**Strain along a shortest lattice vector under uniaxial stress and the minimum direct gap of MoTeS (single layer)**

The runs below seek the strain along a shortest lattice vector under uniaxial stress at which MoTeS (single layer) has a minimum direct gap of 1.443 eV, within 0.007 eV. All of them were carried out with PBE in Quantum ESPRESSO 7.5. Calculations in this data set can be run only at -2, -1, 0, +1 and +2 %, and no intermediate settings are available.

Starting at 0 %, the value obtained is 1.400 eV. This is too low, and a single run does not show which way to move, so a second run is made at +2 %, which gives 1.331 eV. A straight line through the last two runs reaches the target at about -1.2 %. The nearest available setting is -1 %, and the run there gives 1.440 eV. This meets the target of 1.443 eV within the tolerance, and the search stopped after three runs in total.